## Search among crystals that contain sodium for a target effective electron mass

Among 11 crystals that contain sodium, an effective electron mass of 0.474 mₑ (tolerance 0.060 mₑ) is sought. Each candidate is calculated in turn with r2SCAN+rVV10 using VASP 6.6.1. Structure relaxation was done separately, with PBE, before these calculations.

Earlier calculations give the band gap of each candidate:

```
candidate           band gap (eV)
NaMn2InS4 (I-42m)             2.3
NaLuTi2O6 (Amm2)              2.9
KNa2SbCl6 (P4/m)              1.3
KNa2SbBr6 (P4/m)              0.9
NaMn2InSe4 (I-42m)            2.0
Na2AlGaSi4O12 (C2)            5.3
BaNa2MgPNO8 (P3)              5.0
KNa2SbI6 (P4/m)               0.4
NaLaW2O8 (I-4)                4.5
NaAgBi2P4Se12 (P1)            2.0
BaNa2MgN2O8 (P-3)             5.0
```

Earlier results for crystals that contain sodium show that those with a larger band gap mostly have a larger effective electron mass. This guides the choice.

For KNa2SbI6, the first candidate, the effective electron mass comes out as 0.126 mₑ. Too low. The next choice is KNa2SbCl6, whose band gap is larger at 1.3 eV. It yields 0.249 mₑ. Linear estimate: band gap about 2.9 eV. Nearest remaining candidate: NaLuTi2O6, at 2.9 eV. Result: 1.868 mₑ. The result exceeds the target. Next is a crystal with a smaller band gap, NaMn2InSe4 (2.0 eV), which gives 0.354 mₑ. To bring the value up, NaMn2InS4 is taken next, with a larger band gap of 2.3 eV. It gives 0.478 mₑ. This is the crystal that was looked for, after five runs.